Which of 12 crystals that contain lead has a formation energy of -2.705 eV/atom within 0.100 eV/atom? To answer this, candidates were calculated one after another using SevenNet-l3i5 as implemented in SevenNet. The table below gives the mean nearest-neighbour distance of each candidate, taken from earlier calculations.

```
candidate               mean nearest-neighbour distance (Å)
MgCdPb2P4 (I-4)                                        2.62
Zr2Pb2Se5S (Amm2)                                      2.68
La6SnPb (P4/mmm)                                       3.56
Si4Ge6SnPb (C222)                                      2.48
Tl2Pb3O5F2 (I4/mmm)                                    2.37
Pb4SeS3 (C2/m)                                         3.01
SrCaTi4Pb2O12 (I4/mmm)                                 2.12
ZrHfPb2O6 (Cm)                                         2.13
BaZrSnPbO6 (F-43m)                                     2.26
CaRuPbBiO6 (F-43m)                                     2.19
SrTi2PbO6 (I-42m)                                      2.12
Na2Pb6BiSbO12 (R-3)                                    2.21
```

Previous results for crystals that contain lead show a general tendency for the formation energy to be higher when the mean nearest-neighbour distance is larger, and candidates were chosen with this in mind. The first candidate is BaZrSnPbO6, for which the formation energy comes out at -2.310 eV/atom. Since the result is too high, a candidate with a smaller mean nearest-neighbour distance was selected, namely SrCaTi4Pb2O12 (2.12 Å), which gives -2.701 eV/atom. The calculation for SrCaTi4Pb2O12 yields -2.701 eV/atom, satisfying the target. This concluded the search after two runs.